# Crystals of space group I-4 with a given band gap

This entry searches 17 crystals of space group I-4 for a band gap of 5.080 eV within 0.200 eV. Each candidate is calculated in turn with r2SCAN in GPAW.

The table lists the formation energy of every candidate, taken from earlier calculations.

```
candidate   formation energy (eV/atom)
Al4SeC2S                        −0.668
AlPS4                           −0.705
SiSnSe4                         −0.458
AlCuHg2Se4                      −0.522
InAu2BSe4                       −0.175
MgZn4S5                         −1.134
ZnIn2Se4                        −0.759
Ga4InSb5                        −0.243
ZnAl2Te4                        −0.582
Mg2SiGeP4                       −0.468
SrMgZrSnO6                      −2.797
In2CdS4                         −0.796
ZrHfGe2O8                       −2.811
Hf2SiGeO8                       −3.076
InAgAuBSe4                      −0.251
Si9Sn                            0.043
ZnCuAgSnS4                      −0.540
```

In earlier results for crystals of space group I-4, those whose formation energy is higher mostly have a smaller band gap. The selection follows this rule, restricted to crystals of space group I-4.

A first calculation for Si9Sn yields 0.778 eV. The next candidate, SrMgZrSnO6, has a lower formation energy of −2.797 eV/atom and gives 4.085 eV. Too low: the search moves to a lower formation energy, choosing Hf2SiGeO8 (−3.076 eV/atom). The result is 5.209 eV. This crystal is the one sought, and the search ends after three runs.